This example shows how to search for the biaxial strain in the (100) plane that brings the transverse speed of sound of Al2GaN3 (I4/mmm) to 6.34 km/s, within 0.01 km/s. Each run is a PBEsol calculation in Quantum ESPRESSO 7.5. Runs are possible at -2.25, -1.5, -0.75 and 0 %, and at no other settings in between or beyond these.

At 0 %, the first run comes out at 6.09 km/s. Our first run sat at one end of the range of settings, and the value it gave was too low. The only way forward is towards the other end, so we try −1.5 % next and obtain 6.26 km/s. The last two runs define a straight line, which crosses the target near −2.21 %. The closest setting on offer is −2.25 %. It gives 6.34 km/s. This lies within the tolerance, so the search is finished after three runs.